## Adjusting the biaxial strain in the (100) plane to reach a target minimum direct gap in SnSe (Pnma)

For SnSe (Pnma), we want to find the biaxial strain in the (100) plane at which the minimum direct gap comes to 0.86 eV, within 0.03 eV. We answer this with calculations using GLLB-SC in GPAW 26.7.0. The crystal structures used here were relaxed beforehand with a different method, rev-vdW-DF2. Only the following settings are open to us for calculations: -2.4, -1.2, 0, +1.2 and +2.4 %. Any answer must come from one of these.

Our first calculation is at -1.2 %, and the result is 1.09 eV. This is too high. From one run alone we cannot tell which way to move, so a second run is made at +1.2 %. It gives 1.38 eV. A straight line through the last two runs reaches the target at about -3.1 %. The nearest setting available is -2.4 %, and it gives 0.85 eV. This is close enough to the target of 0.86 eV, so the search ends after three runs.